For LaInO3 (R-3c), we look for the strain along [0001] under uniaxial stress that brings the uniaxial stress to −3.050 GPa, to within 0.300 GPa, using MACE-MPA-0 calculations in MACE. The available settings are limited to -2, -1, +1 and +2 %.

Run one is at −1 % and comes out at −1.508 GPa. The value so far is too high. Since more stretching needs more tensile stress, the next run uses −2 %, which gives −3.081 GPa. Close enough to −3.050 GPa, so no further runs are needed.